### Target volume per atom for Ni3Ag3Sn2 (Pmm2): search over biaxial strain in the (010) plane

The question for Ni3Ag3Sn2 (Pmm2) is which biaxial strain in the (010) plane gives a volume per atom of 16.066 Å³ within 0.007 Å³. Runs with SevenNet-0 in SevenNet 0.13.0 settle it. Runs are possible only at -1, -0.5, 0, +0.5 and +1 %, so the answer is limited to these settings.

The first run, at 0 %, gives 16.123 Å³. Setting -0.5 % is tried next and gives 16.093 Å³. The choice follows from the last result being too high, since stretching a crystal usually gives it more volume. A linear estimate from the last two runs puts the target near -0.95 %. We run at -1 %, the closest available setting, and obtain 16.062 Å³. The target is reached at -1 %, where the value is 16.062 Å³.